At which share of Ti replaced by Hf does the electronic permittivity of TiO2 (P4_2/mnm) reach 6.25, within 0.20? We answer this with PBE calculations in VASP 6.6.1. The available runs cover 0, 25, 50, 75 and 100 % and no other settings.

The search begins at 75 %, with a result of 5.36.

This is too low, and one run does not show which way to move, so the second run goes to 100 %. It gives 4.64.

A straight line through the two latest results meets the target near 44 %, so the next run uses 50 % and returns 6.12.

The run at 50 % gives 6.12, which meets the target of 6.25. The search takes three runs.

The runs described above appear below in the order in which they were carried out.

| share replaced (%) | electronic relative permittivity |
|---|---|
| 75 | 5.36 |
| 100 | 4.64 |
| 50 | 6.12 |